For 10 crystals of three elements, a shear modulus of 27.85 GPa is sought, within 2.00 GPa. One candidate at a time is calculated, using r2SCAN in GPAW 26.7.0.

Earlier work provides mean nearest-neighbour distance for each candidate, as listed in the following table.

```
candidate,structure,mean nearest-neighbour distance (Å)
NaLi2P,Heusler,2.70
RbPbI3,cubic perovskite,3.43
AlInS3,R3c,2.43
MnPd2Sb,Heusler,2.80
Rb2PtI6,Fm-3m,3.00
LuNiSb,half-Heusler,2.69
BaSrPb4,P2/m,3.19
Cd2SeS,R3m,2.57
Zn3Te2Se,I-4m2,2.56
HfTaB2,P4/mmm,2.35
```

Earlier results are available for crystals of three elements. They show that those with a larger mean nearest-neighbour distance mostly have a lower shear modulus, and the candidates are chosen accordingly.

The first choice is Rb2PtI6, with a result of 5.89 GPa. Too low a value is found. Next comes MnPd2Sb, whose mean nearest-neighbour distance is smaller, at 2.80 Å. The result is 16.20 GPa. A linear estimate points to a mean nearest-neighbour distance of about 2.57 Å. Among the remaining crystals, Cd2SeS is closest (2.57 Å). For it, 16.26 GPa is found. The result is too low. A smaller mean nearest-neighbour distance is therefore sought. AlInS3 is chosen (2.43 Å), and it gives 40.65 GPa. The last two results are joined by a straight line. It meets the target near a mean nearest-neighbour distance of 2.50 Å. So Zn3Te2Se is taken, at 2.56 Å, and gives 27.15 GPa. This is the crystal that was looked for, and the search ends.